**Target bulk modulus within crystals of space group Pm that contain phosphorus**

Candidates are calculated one after another until one has a bulk modulus of 59.64 GPa, within 3.00 GPa. The pool holds 15 crystals of space group Pm that contain phosphorus. The method is PBEsol in VASP. The formation energy of every candidate is known from earlier calculations. It is listed below.

\begin{tabular}{lr}
\hline
candidate & formation energy (eV/atom) \\
\hline
In4AsP3 & -0.190 \\
Ga4Sb2AsP & -0.204 \\
AlGa2BP3N & -0.393 \\
Al3GaAs2P2 & -0.452 \\
Al4AsP3 & -0.536 \\
GaIn3SbAs2P & -0.167 \\
AlGa2In3P6 & -0.316 \\
Al3SbAs3P & -0.202 \\
In4Sb2AsP & -0.113 \\
Ga2Sb2As3P & -0.065 \\
Al3GaSb3P & -0.166 \\
Al3InAs2P2 & -0.415 \\
Al4SbAs2P & -0.354 \\
Al6As5P & -0.454 \\
AlGa2BP2N2 & -0.413 \\
\hline
\end{tabular}

Earlier results for crystals of space group Pm that contain phosphorus show a trend. Those with a higher formation energy mostly have a lower bulk modulus. This guides the choice of candidate. The search starts with AlGa2In3P6. The result is 75.16 GPa. This is above the target. The next candidate should have a higher formation energy. The choice is Ga4Sb2AsP (-0.204 eV/atom), which gives 60.93 GPa. This result meets the target of 59.64 GPa. The search ends with this crystal.